Finding the strain along [100] under uniaxial stress that gives Fe (I4/mmm) a target mean nearest-neighbour distance

At which strain along [100] under uniaxial stress does the mean nearest-neighbour distance of Fe (I4/mmm) reach 2.383 Å, within 0.002 Å? Calculations with PBE in Quantum ESPRESSO 7.5 answer this. Calculations can be run at -1.6, -0.8, 0, +0.8 and +1.6 % and at no other settings.

Starting at 0 %, the result is 2.422 Å. It is known that stretching a crystal usually moves its atoms apart. As the value so far is too high, -1.6 % is chosen next and yields 2.384 Å. The result lies within the tolerance of the target, and the search stops after two runs.